Among 10 films with (010) faces, we looked for a crystal whose electron affinity came to 4.499 eV, to within 0.070 eV, running vdW-DF in SIESTA for one candidate at a time. Before any of this, the crystal structures had been relaxed with PBEsol. The table below gave the band gap for every candidate, taken from earlier calculations.

```
candidate,crystal structure,film,band gap (eV)
SiGe3Cl(010),–,"13 Å, H-capped, Cl at the surface",0.406
YVPb2O6(010),Amm2,9.3 Å,2.431
Al2CdSnSb4(010),Cm,9.0 Å,0.401
SiGe3H(010),–,"13 Å, H-capped, H at the surface",0.518
Ta2O5(010),Pmmn,19.5 Å,0.939
SiGe3F(010),–,"13 Å, H-capped, F at the surface",0.361
SiGe3Br(010),–,"13 Å, H-capped, Br at the surface",0.368
AlGaSe3(010),Cm,5.7 Å,0.986
AlGa3SbAs3(010),Cm,4.1 Å,1.634
Al3GaS6(010),Cm,3.6 Å,1.677
```

Earlier results for films with (010) faces showed that those with a larger band gap mostly had a smaller electron affinity. We used that to guide the choice.

1. Our first calculation was for SiGe3Cl(010) and gave an electron affinity of 5.406 eV.
2. Since the result was above the target, we moved to a larger band gap and took Ta2O5(010) (0.939 eV), which gave 4.490 eV.

That result met the target, and we were done after two runs.